For W2MoN3 (Imm2), runs with r2SCAN in VASP were used to locate the biaxial strain in the (001) plane that gives a mean nearest-neighbour distance of 2.1699 Å ± 0.0006 Å. Results exist for the settings -1.2, 0, +1.2 and +2.4 % only. Intermediate settings were not computed.

At 0 %, the initial calculation yields 2.1632 Å. As stretching a crystal usually moves its atoms apart, and the value obtained so far was too low, the search continued with +2.4 %. The result was 2.1714 Å. The target lies between the results at 0 % and +2.4 %, so the next run is made at +1.2 %, between them. It gives 2.1698 Å. This value lies within the tolerance of the target, and the search stops after three runs.